We determine, through calculations with GFN1-xTB in tblite 0.8.0, the share of W replaced by V at which the lattice parameter a of WS2 (R3m) equals 3.1744 Å within 0.0030 Å. Runs were possible at 0, 8.33, 14.29 and 25 % and at no other settings, which limits the question to these points.

We begin at 14.29 %, which yields 3.1853 Å. Since the value is too high and one point gives no direction, we try 8.33 % next, which yields 3.1930 Å. A linear estimate from the last two runs points to about 22.7 %, so we run at 25 %, the closest available setting, and obtain 3.1684 Å. Neither 14.29 % nor 25 % meets the target within the tolerance, even though these neighbouring settings give results on either side of 3.1744 Å. The smaller deviation belongs to 25 %, which gives 3.1684 Å, while a straight line between the two results reaches the target near 21.2 %.